The task is to find, among 11 crystals of space group I-4 that contain oxygen, one with a band gap of 1.95 eV within 0.30 eV. Each candidate is calculated in turn with GLLB-SC in GPAW 26.7.0. All structures come from an earlier relaxation with r2SCAN, a different method.

Each candidate's mean atomic mass is listed here:

```
candidate,mean atomic mass (u)
ZrHfTiGeO8,43.2
BPO4,17.6
BeTeO4,33.4
AlPO4,20.3
SnSiO4,35.1
ZrHfTi2O8,41.1
GaPO4,27.4
Zr2HfTiO8,44.7
NaAuRe2O8,60.0
AlAsO4,27.7
CuAuRe2O8,63.4
```

Earlier results for crystals of space group I-4 that contain oxygen show that those with a higher mean atomic mass mostly have a smaller band gap. This guides the choice of the next candidate.

First comes GaPO4. Its band gap is 8.51 eV. Since the value is too high, the search moves to a higher mean atomic mass. The choice is NaAuRe2O8 (60.0 u), which gives 2.68 eV. To bring the value down, CuAuRe2O8 is taken next, since its mean atomic mass is higher (63.4 u). The result is 1.95 eV. This is the crystal that was looked for, so the search ends here.